This page records a search for the share of Se replaced by S that brings the lattice parameter a of TiPtTeSe3 (single layer) to 3.500 Å (tolerance 0.010 Å), using PBEsol as implemented in VASP. The setting may take the values 0, 33.3, 66.7 and 100 % and no others.

A first calculation at 100 % gives a value of 3.470 Å.

The value from the first run, taken at an end of the range, was too low. Since the search cannot go further in that direction, it proceeds to 66.7 %, where the value is 3.531 Å. The results for 66.7 % and 100 %, which are neighbours among the available settings, lie on opposite sides of 3.500 Å, and neither is within the tolerance. The closest result is that of 100 %, namely 3.470 Å. Drawing a straight line between the two results, the target is met at about 84 %.